I want to find the biaxial strain in the (0001) plane at which Al2GaP3 (P3m1) has a density of 2.979 g/cm³, within 0.007 g/cm³. For this, I run PET-OMat-S+D3(BJ) calculations in UPET 0.3.1. I can run the calculations only at the following settings: -2.4, -1.6, -0.8 and 0 %.

I start at 0 %. The result is 2.963 g/cm³. The last run left the value too low. Given that stretching a crystal usually lowers its density, the next setting should be -1.6 %. With it I get 3.035 g/cm³.

The target lies between the results at -1.6 % and 0 %, so I run at -0.8 %, which lies between them. It gives 2.999 g/cm³. Result of the search: no setting qualifies. The target of 2.979 g/cm³ sits between the values from -0.8 % and 0 %, two neighbouring settings, and both miss the tolerance. The best I have is 0 %, at 2.963 g/cm³. A straight line through both results crosses 2.979 g/cm³ at about -0.36 %.